The question addressed here is at which pressure the minimum optical phonon frequency of ScHO2 (Cmc2_1) reaches 138 cm⁻¹, within 1 cm⁻¹. It is answered by CHGNet 0.3.0+D3(BJ) calculations in the chgnet package. Only the settings 0, 2, 4 and 6 GPa are accessible to the calculations.

The search begins at 6 GPa, where the value is 133 cm⁻¹. The search began at an extreme of the available settings. The value obtained there was too low, which leaves only settings on one side. Of these, 2 GPa is taken next and gives 145 cm⁻¹. A linear estimate from the last two runs gives about 4.3 GPa. Since 4 GPa is the nearest available setting, it is used next, yielding 138 cm⁻¹. The result is within the tolerance, so the search is complete after three runs.